Which of 11 films that contain bismuth has an ionisation energy of 6.510 eV, within 0.090 eV? The ionisation energy is calculated for one candidate at a time with HSE06 in VASP 6.6.1. Before these calculations, the structures were relaxed with PBE. Each candidate's band gap is already available from earlier calculations, as shown here.

<table>
<tr><th>candidate</th><th>crystal structure</th><th>film</th><th>band gap (eV)</th></tr>
<tr><td>In2BiP(110)</td><td>–</td><td>10 Å, P at the surface</td><td>0.29</td></tr>
<tr><td>Zn2Si2BiAsP2(11-20)</td><td>–</td><td>8 Å, Bi at the surface</td><td>0.20</td></tr>
<tr><td>NaBiO2(001)</td><td>C2/c</td><td>4.8 Å</td><td>3.48</td></tr>
<tr><td>SrBiBrO2(100)</td><td>Cmcm</td><td>8.8 Å</td><td>2.35</td></tr>
<tr><td>Cs5Sr2BiSb2(100)</td><td>I4mm</td><td>12.0 Å</td><td>0.47</td></tr>
<tr><td>In4BiSbP2(11-20)</td><td>–</td><td>9 Å, Bi at the surface</td><td>1.36</td></tr>
<tr><td>BiSbSe3(100)</td><td>Pnma</td><td>11.6 Å</td><td>1.50</td></tr>
<tr><td>BiSeI(010)</td><td>Pnma</td><td>6.3 Å</td><td>2.13</td></tr>
<tr><td>AgBiS(010)</td><td>Pnma</td><td>4.4 Å</td><td>0.86</td></tr>
<tr><td>Mg3Bi2(11-20)</td><td>P-3m1</td><td>4.7 Å</td><td>1.47</td></tr>
<tr><td>Sc2BiN3(010)</td><td>Immm</td><td>7.2 Å</td><td>0.94</td></tr>
</table>

In earlier results on films that contain bismuth, the ionisation energy was mostly higher for those with a larger band gap. This trend guides the choice.

The first calculation, for In4BiSbP2(11-20), gives an ionisation energy of 4.938 eV. The result lies below the target. A crystal with a larger band gap comes next, BiSeI(010) (2.13 eV), and gives 6.070 eV. Drawing a straight line through the last two points gives a band gap of about 2.43 eV for the target. SrBiBrO2(100), with 2.35 eV, is the nearest remaining candidate and gives 6.508 eV. The result meets the target, so this crystal ends the search.